Which biaxial strain in the (0001) plane gives the wanted density for WMo3Se4S4 (P3m1)

This search looks for the biaxial strain in the (0001) plane that gives WMo3Se4S4 (P3m1) a density of 6.761 g/cm³. The tolerance is 0.020 g/cm³. Each run uses MACE-MPA-0+D3(BJ) in MACE. Settings are fixed in advance. They are -2, -1, 0, +1 and +2 %, and runs are possible at these only.

At 0 %, the first calculation gives 6.668 g/cm³.

So far the result is too low. Since stretching a crystal usually lowers its density, the search moves to -2 %. That run gives 6.874 g/cm³.

The last two runs define a straight line. It meets the target near -0.9 %. The run is made at -1 %, the nearest setting, and gives 6.769 g/cm³.

This lies within the tolerance. The search took three runs.